**Locating the biaxial strain in the (001) plane at which HfNb2Pb3O9 (Cmmm) attains a target strain normal to the plane**

This search seeks the biaxial strain in the (001) plane for which HfNb2Pb3O9 (Cmmm) has a strain normal to the plane of -0.62 %, with a tolerance of 0.06 %. Each run is a PBEsol calculation performed in Quantum ESPRESSO. Calculations are available only at the following settings: -1, -0.5, +0.5 and +1 %.

At -0.5 %, the initial calculation yields 0.32 %. So far the value is too high. It is known that a crystal that is stretched in a plane usually gets thinner across it. The search therefore moves to +0.5 %, and the result is -0.31 %. A linear estimate from the last two runs places the target near +0.99 %. The closest setting available is +1 %, which yields -0.60 %. With this result inside the tolerance, the search is complete after three runs.